# Selection among crystals of space group P3m1 by band gap

This search looks for a crystal with a band gap of 1.80 eV, within 0.10 eV, among 9 crystals of space group P3m1. Each candidate is calculated separately with SCAN as implemented in GPAW. The crystal structures had been relaxed beforehand with r2SCAN.

The table below gives the known mean atomic mass of every candidate.

| candidate | mean atomic mass (u) |
|---|---|
| ScGa2BN4 | 31.41 |
| Si3Ge | 39.22 |
| AgAuPd2Sn | 127.28 |
| In6SbAs3P2 | 91.45 |
| Al5BN6 | 19.15 |
| MgZn2TeSe2 | 73.43 |
| Zn2BeTeSe2 | 70.89 |
| InBSbN | 65.35 |
| MgHfN2 | 57.70 |

The selection relies on a trend seen in earlier results for crystals of space group P3m1: a higher mean atomic mass mostly accompanies a smaller band gap.

The search begins with ScGa2BN4, which gives 2.51 eV. Since the value exceeds the target, the search moves to a higher mean atomic mass and takes MgHfN2 (57.70 u). Its result is 2.78 eV. Against the rule of thumb, MgHfN2 lies further from the target than the previous candidate. The mean atomic mass is therefore not the only factor, and the search goes on. With the value too high, the next choice is Zn2BeTeSe2, whose mean atomic mass of 70.89 u is higher. The calculation gives 1.78 eV. This lies within the tolerance, which identifies this crystal as the one sought.